## Tuning the volume per atom of Sr3Hf2O7 (I4/mmm) by strain along [110] under uniaxial stress

At what strain along [110] under uniaxial stress does the volume per atom of Sr3Hf2O7 (I4/mmm) reach 14.86 Å³, within 0.01 Å³? Calculations with CHGNet 0.3.0 in the chgnet package were used to find out. Bear in mind that we can only look at -2.4, -1.2, 0, +1.2 and +2.4 %, since those are the settings for which runs can be done here.

At -1.2 %, the starting point, the result is 14.92 Å³. The value so far is too high. Since stretching a crystal usually gives it more volume, the next setting to try is -2.4 %, which gives 14.86 Å³. That is close enough to the target of 14.86 Å³, and the search ends.